### Finding the right share of O replaced by S for a chosen lattice parameter a in Al2CO (R3m)

The task is to find the share of O replaced by S at which Al2CO (R3m) has a lattice parameter a of 3.348 Å, within 0.010 Å, using PBEsol calculations in VASP. The calculations can only be run at a fixed set of settings: 0, 25, 50, 75 and 100 %.

The search opens at 75 %, with a result of 3.375 Å.

Too high, then. To learn which way the value moves, a second calculation at 25 % follows, and it yields 3.267 Å.

With the target somewhere between the runs at 25 % and 75 %, a calculation at 50 % follows and yields 3.316 Å.

The search ends without a match. The settings 50 % and 75 % are neighbours, and the target of 3.348 Å lies between their results, yet neither comes within the tolerance. The closer of the two is 75 %, with 3.375 Å, and a straight line between the two results reaches the target at about 64 %.